## The formation energy of crystals that contain zirconium and the search for a target value

This section describes a search among 16 crystals that contain zirconium for a formation energy of -1.04 eV/atom, allowing 0.09 eV/atom. Candidates are calculated one at a time with PBE in VASP 6.6.1. As a starting point, earlier calculations supply the mean nearest-neighbour distance of each candidate, summarised below.

| candidate | mean nearest-neighbour distance (Å) |
|---|---|
| ZrHf4C2N3 (Imm2) | 2.26 |
| ZrPtSi2 (Pmma) | 2.57 |
| Ba2ZrTiO6 (P4/mmm) | 2.20 |
| ZrTi2Nb2N5 (R3m) | 2.18 |
| ZrTiPb2O6 (Imm2) | 2.04 |
| Zr2HfCN2 (I4mm) | 2.29 |
| ZrHfTi2O8 (I-4) | 1.91 |
| PbZrO3 (Pnma) | 2.21 |
| SrZr2PbO6 (Pmm2) | 2.16 |
| Zr4Pt3RuSi4 (Pm) | 2.57 |
| ZrNbSi2O8 (P1) | 1.70 |
| ZrHf2C3 (P-3m1) | 2.33 |
| ZrHf2TiO8 (P-1) | 2.03 |
| Sr2ZrRuO6 (P4/mbm) | 2.15 |
| BaSrZr2O6 (Pmm2) | 2.24 |
| BaCaZr2O6 (Imm2) | 2.19 |

Among crystals that contain zirconium, a larger mean nearest-neighbour distance mostly goes with a higher formation energy, as earlier results show. This tells us which candidates to try first.

Our first calculation is for Ba2ZrTiO6, and the result is -3.21 eV/atom. To raise the value, the next candidate is ZrPtSi2, with a larger mean nearest-neighbour distance, namely 2.57 Å. Its result is -0.68 eV/atom. To bring the value down, the next candidate is ZrHf2C3, with a smaller mean nearest-neighbour distance, namely 2.33 Å. Its result is -0.98 eV/atom. The result agrees with the target within the tolerance, so the search ends with this crystal.